Among 10 crystals that contain lithium, a crystal with a longitudinal speed of sound of 3.749 km/s, within 0.100 km/s, is sought. Candidates are calculated one after another with PBEsol, using the unnamed plane-wave code.

The candidates are listed below together with their mean atomic mass, which is known in advance.

```
candidate      structure  mean atomic mass (u)
LiAgB2Se4            I-4                    57
Li5MoP2N          P4/mmm                    23
Li4TaNbVBiO12         R3                    38
LiGa2AgSe4           I-4                    71
SrLi2CdSb2        Pmc2_1                    76
Li2TaNbO6             R3                    38
NaLi3PbO4            P-1                    35
Li2AuP          P6_3/mmc                    60
BaLiAgGeSe4          I-4                    80
LiLu           CsCl type                    91
```

Among crystals that contain lithium, earlier results indicate that a higher mean atomic mass mostly goes with a lower longitudinal speed of sound. The search uses this as a guide.

1. The first crystal taken up is LiLu, and its longitudinal speed of sound is found to be 3.151 km/s.
2. Since the value falls short of the target, the next candidate should have a lower mean atomic mass. The calculation for BaLiAgGeSe4, whose mean atomic mass is 80 u, gives 3.411 km/s.
3. Joining the last two results by a straight line places the target near a mean atomic mass of 66 u. Among the candidates left, LiGa2AgSe4 (71 u) is the closest, and its calculation yields 3.782 km/s.

This crystal is therefore the one sought, and the search ends here.